Our question is simple to state: what pressure brings the mean nearest-neighbour distance of ScVSbP (P6_3mc) to 2.4936 Å, to within 0.0050 Å? Calculations with PBE in GPAW 26.7.0 will tell us. Runs are available at 0, 5, 10, 15 and 20 GPa and at no other settings.

Our starting point is 20 GPa, which gives 2.4169 Å. The value so far is too low. We know that pressure usually brings the atoms closer together, so the next setting to try is 10 GPa. It gives 2.4629 Å.

A linear estimate from the last two runs points to about 3.3 GPa. The nearest setting available is 5 GPa, and there the result is 2.4909 Å. We are now close enough to the target of 2.4936 Å, and the search is complete after three runs.